At which strain along [001] under uniaxial stress does the volume per atom of LaPdRuSn2 (I-4m2) reach 21.827 Å³, within 0.006 Å³? This question is answered by calculations with PBEsol in VASP. Each run must use one of the following settings: -1.6, -0.8, 0, +0.8 and +1.6 %.

A first calculation is made at 0 %. The result is 21.852 Å³.

The value obtained so far is too high. Since stretching a crystal usually gives it more volume, the next run uses -0.8 %, which gives 21.825 Å³.

The search ends here after two runs: -0.8 % gives 21.825 Å³, which meets the target.

By interpolation, the setting giving exactly 21.827 Å³ is about -0.741 %.